At which biaxial strain in the (100) plane does the in-plane stress of LaAgSb2 (P4/nmm) reach 2.404 GPa, within 0.300 GPa? Calculations with PBEsol in VASP 6.6.1 answer this. The available settings are limited to -2.4, -1.2, +1.2 and +2.4 %.

The search starts at −1.2 %, with a result of −1.464 GPa. The value so far is too low. Since more stretching needs more tensile stress, the next run uses +1.2 %, which gives 1.365 GPa. A straight line through the last two runs reaches the target at about +2.1 %. The nearest available setting, +2.4 %, gives 2.550 GPa. That is close enough to the target, so the search stops here.